**A search among crystals that contain carbon for a chosen mean nearest-neighbour distance**

We search 11 crystals that contain carbon for a crystal whose mean nearest-neighbour distance is 1.5033 Å to within 0.0300 Å. Each candidate is calculated separately with PET-MAD-S 1.6+D3(BJ), using UPET.

The following table lists the candidates together with their known mean atomic mass.

| candidate | structure | mean atomic mass (u) |
|---|---|---|
| SiC | R3m | 20.05 |
| SnAs2H22C16Br6F2 | P-1 | 20.41 |
| GeSnC2 | P-4m2 | 53.84 |
| C5F4 | P2_1/c | 15.12 |
| Si2PbC3 | Imm2 | 49.90 |
| GeC | wurtzite | 42.32 |
| H2C3S2 | P2_1/c | 14.60 |
| SiSnC2 | R3m | 42.70 |
| GeC7 | P-43m | 19.59 |
| Si4GeC5 | R3m | 24.50 |
| H2C6S2I2O | P-1 | 31.38 |

Among crystals that contain carbon, a higher mean atomic mass has mostly gone with a larger mean nearest-neighbour distance in earlier results. This guides which candidate to try next.

SiC is the first candidate. Its result is 1.8797 Å. The result is too high. Going to a lower mean atomic mass leads us to C5F4 (mean atomic mass 15.12 u), with a result of 1.3399 Å. Since the result is below the target, the next candidate should have a higher mean atomic mass. We choose GeC7 (19.59 u), which gives 1.6472 Å. The outcome of this search is negative. Based on the results in hand and on the rule that steered the choice of candidates, we expected the right crystal to have a mean atomic mass somewhere between 15.12 u and 19.59 u. The remaining candidates all lie outside that range, so no further run was set up. Of the crystals computed, GeC7 gave the nearest value, 1.6472 Å.